## Determination of the thickness of a film with (001) faces that gives TiPt (Pmma) the required mean nearest-neighbour distance

The aim is to find the thickness of a film with (001) faces at which the mean nearest-neighbour distance of TiPt (Pmma) reaches 2.704 Å, within 0.002 Å. This is determined by calculations with MACE-MPA-0 in MACE. The set of admissible settings is restricted to 4.8, 9.6, 14.5 and 19.3 Å.

The search begins at 19.3 Å, where the result is 2.713 Å. At the extreme setting used first, the computed value is too high. The remaining settings lie on a single side, and 14.5 Å is taken next. It gives 2.703 Å. This result is within the tolerance, and the search ends after two runs.